Calculations with rev-vdW-DF2 in VASP are used to identify the biaxial strain in the (001) plane that brings the strain normal to the plane of Pd2Se3S (P2_1) to −1.511 %, within 0.400 %. For this purpose, computations are limited to the values -1.5, -0.75, +0.75 and +1.5 %.

A first calculation is carried out at −1.5 % and returns 4.181 %. It is known that a crystal that is stretched in a plane usually gets thinner across it. As the value at this stage is too high, the search proceeds to +0.75 %, which gives −1.710 %. This value lies within the tolerance, and the search concludes.